To locate the biaxial strain in the (010) plane at which Al5In3Sb8 (Cm) attains a mean nearest-neighbour distance of 2.734 Å within 0.001 Å, we performed CHGNet 0.3.0 calculations in the chgnet package at several settings. Runs are available at 0, +1, +2 and +3 % and at no other setting.

The first run, at 0 %, gives 2.729 Å.

As the current result is too low and stretching a crystal usually moves its atoms apart, the search continues on the side this indicates, with +2 %. That run gives 2.741 Å.

Drawing a straight line through the two most recent results, we estimate that the target is reached near +0.8 %. We therefore run at +1 %, the closest available setting, and obtain 2.735 Å.

This lies within the tolerance around the target of 2.734 Å, so the search ends here after three runs.